The aim here is to find the biaxial strain in the (0001) plane at which BN (wurtzite) has a volume per atom of 6.006 Å³, within 0.008 Å³, using PBE calculations in Quantum ESPRESSO. Only the settings 0, +0.5, +1 and +1.5 % are available for runs in this workflow.

We start at 0 %, which gives 5.952 Å³. Because stretching a crystal usually gives it more volume and the current value is too low, the workflow selects +1 % as the next setting. It returns 6.065 Å³.

A linear estimate from the last two results puts the target at roughly +0.48 %, so the next run is at +0.5 %. It gives 6.008 Å³. This meets the target of 6.006 Å³ within the tolerance, which concludes the search.